The electronic permittivity of SiC (zinc blende) should come to 7.12, within 0.01. The question is which biaxial strain in the (111) plane achieves this, and PBE calculations in VASP settle it. The calculations could be run only at -2, -1, 0, +1 and +2 %.

At 0 %, the first calculation yields 7.00. Too low, then. One point alone does not reveal the direction, so the next run is at +1 %. It returns 7.06. The last two runs define a straight line. It hits the target at roughly +2.0 %. At +2 %, the nearest setting, the value is 7.12. This result is close enough to the target of 7.12. The search is over after three runs.